The mean nearest-neighbour distance of RuO2 (P4_2/mnm) should reach 1.923 Å within 0.001 Å. The thickness of a film with (100) faces is varied to find the point. Method: PBEsol, program: CP2K 2026.2. Calculations can be done for 4.5, 6.7, 8.9 and 11.2 Å and for no other settings.

At 4.5 Å, the first calculation gives 1.900 Å. Run one was at an extreme setting. The value was below the target. Only one direction is left to search. 6.7 Å was tried next. Result: 1.919 Å.

Not far enough yet. Going on to 8.9 Å gives 1.923 Å. This lies within the tolerance. The search ends.